## Finding the biaxial strain in its plane that gives GeIBr (single layer) a chosen mean nearest-neighbour distance

For GeIBr (single layer) we are looking for the biaxial strain in its plane that gives a mean nearest-neighbour distance of 2.8721 Å, with a tolerance of 0.0006 Å. The calculations use PBEsol in VASP. Keep in mind that runs are possible only at 0, +0.5, +1 and +1.5 %, and at no other setting.

First we try 0 %. The result is 2.8604 Å. The value so far is too low. We know that stretching a crystal usually moves its atoms apart, so the next setting should be on the side this points to. That is +1 %, and it gives 2.8684 Å. A straight line through the two most recent points crosses the target at about +1.46 %. Running at the nearest setting, +1.5 %, gives 2.8725 Å. That is within the tolerance, and the search stops after three runs.